Searching among crystals of space group Cm that contain nitrogen for a crystal with a chosen minimum direct gap

Which of 13 crystals of space group Cm that contain nitrogen reaches a minimum direct gap of 0.94 eV, within 0.07 eV? To answer this, the minimum direct gap is computed with PBEsol in GPAW for one candidate at a time. Structural relaxation was carried out earlier with PBE, and the relaxed structures served as input for these calculations.

The following table lists the known mean atomic mass of each candidate.

| candidate | mean atomic mass (u) |
|---|---|
| YGaN2 | 46.66 |
| SiGeN2O | 28.95 |
| B6PN5 | 13.82 |
| Al3Ga2InN6 | 34.94 |
| InBN2 | 38.41 |
| Al3Ga3In2N8 | 39.49 |
| Ga2B3As2N3 | 36.37 |
| YAl2N3 | 30.82 |
| ScInN2 | 46.95 |
| YAl2In3N6 | 47.61 |
| Al3Ga5N8 | 33.85 |
| YAlGaN3 | 37.94 |
| InAlN2 | 42.45 |

The choice is guided by earlier results for crystals of space group Cm that contain nitrogen, where the minimum direct gap is mostly smaller when the mean atomic mass is higher.

1. For SiGeN2O, the first crystal calculated, the minimum direct gap is 3.38 eV.
2. Since the result lies above the target, a crystal with a higher mean atomic mass is taken next: YAl2In3N6, at 47.61 u, which gives 0.92 eV.

The calculation for YAl2In3N6 gives 0.92 eV, which meets the target. In total, two runs were needed.